Tuning the bulk modulus of LaPb3 (Cu3Au type) by pressure

The aim is to find the pressure that brings the bulk modulus of LaPb3 (Cu3Au type) to 65.52 GPa, within 2.00 GPa. Each run is a PET-OMAD-S calculation in UPET. For reference, the available settings are 0, 2, 4 and 8 GPa, and no others.

The search starts at 0 GPa, with a result of 44.54 GPa. Since the first run already used the outermost setting and fell short, only one side of the range is left to try. With 2 GPa, the value comes out at 53.51 GPa.

A straight line through the last two runs reaches the target at about 4.7 GPa. The nearest available setting is 4 GPa, which gives 64.68 GPa. With this, the target of 65.52 GPa is reached within the tolerance, and no further runs are needed.